# Which biaxial strain in the (001) plane brings Ti3NbC4 (Pmmm) to the target density?

At which biaxial strain in the (001) plane does the density of Ti3NbC4 (Pmmm) come to 5.585 g/cm³, within 0.020 g/cm³? We answer this with PBEsol calculations in VASP 6.6.1. We can only run the calculation at -2.4, -1.2, 0, +1.2 and +2.4 %.

At 0 %, the first run gives 5.790 g/cm³.

The value so far is too high. Since stretching a crystal usually lowers its density, the next setting to try is +1.2 %, which gave 5.689 g/cm³.

The linear estimate from the last two runs is about +2.4 %. The nearest setting we can use is +2.4 %, and it gives 5.590 g/cm³.

This meets the target of 5.585 g/cm³ within the tolerance, so no further runs are needed.